This entry tracks a search for the biaxial strain in the (111) plane that brings the maximum zone-centre phonon frequency without LO shift of SiC (zinc blende) to 813.58 cm⁻¹, within 2.00 cm⁻¹, using PBE+D3(BJ) calculations in VASP. Bear in mind that we can only look at -1.5, -1, -0.5 and 0 %, since those are the settings for which runs can be done here.

At 0 %, the starting point, the result is 793.52 cm⁻¹. The first run sat at one end of the available settings and its value came out too low. That leaves only the settings on one side, so the next run uses -1 %, which gives 814.22 cm⁻¹.

That meets the target within the tolerance, which ends the search after two runs. An interpolation between the runs puts the point where the value equals 813.58 cm⁻¹ at about -0.969 %.